In this exercise, the strain along [0001] under uniaxial stress is varied until the mean nearest-neighbour distance of YSc2In2N5 (R3m) equals 2.315 Å within 0.001 Å. The values are calculated with r2SCAN using VASP 6.6.1. Calculations are available only at the following settings: 0, +0.75, +1.5 and +2.25 %.

Starting at 0 %, we obtain 2.305 Å.

Because stretching a crystal usually moves its atoms apart, a result that is too low tells us on which side of the current setting to look. The next run uses +1.5 % and yields 2.311 Å.

A straight line through the last two runs reaches the target at about +2.50 %. The nearest available setting is +2.25 %, which gives 2.315 Å.

This lies within the tolerance of the target, and the search ends here after three runs.

We now collect the runs described above in a single table, keeping the order in which they were made.

```
strain (%)	mean nearest-neighbour distance (Å)
0	2.305
1.5	2.311
2.25	2.315
```